At which strain along [010] under uniaxial stress does the minimum direct gap of MgSiO3 (Cmcm) reach 5.912 eV, within 0.010 eV? Calculations with r2SCAN+D4 in the unnamed code answer this. We are restricted to runs at -1, 0, +1 and +2 %.

The search begins with a run at 0 %, which gives 6.123 eV. The value is above the target. With only one run, the direction is not yet known, so we try +2 % as well and obtain 5.910 eV. This meets the target of 5.912 eV within the tolerance, and the search ends. For exactly 5.912 eV, interpolation between the runs gives a setting of about +1.98 %.